### Pressure and the change in volume per atom of AuBi3 (P4/mmm)

In this example, runs with WC in SIESTA are made at different settings of pressure until the change in volume per atom of AuBi3 (P4/mmm) lies within 0.300 % of -3.681 %. Runs can be carried out at 1, 2, 3 and 4 GPa, and at no other setting.

A first calculation at 2 GPa gives -3.075 %. With the value above the target and no trend yet known, the next run is at 3 GPa. It yields -4.399 %. Results for the neighbouring settings 2 GPa and 3 GPa enclose the target of -3.681 %, but no available setting lies within the tolerance. The best result is that of 2 GPa: -3.075 %. A linear estimate places the target at about 2.5 GPa.